Goal: a mean nearest-neighbour distance of 2.5339 Å for Pd5SiSn (R3m), within 0.0020 Å, by adjusting the pressure. Calculations: PBE, VASP 6.6.1. The only settings available for runs are 0, 4, 8 and 12 GPa.

At 0 GPa the result is 2.6103 Å.

The result so far is too high. Since pressure usually brings the atoms closer together, I moved to 4 GPa, which gives 2.5332 Å. The target of 2.5339 Å is met within the tolerance, and the search stops.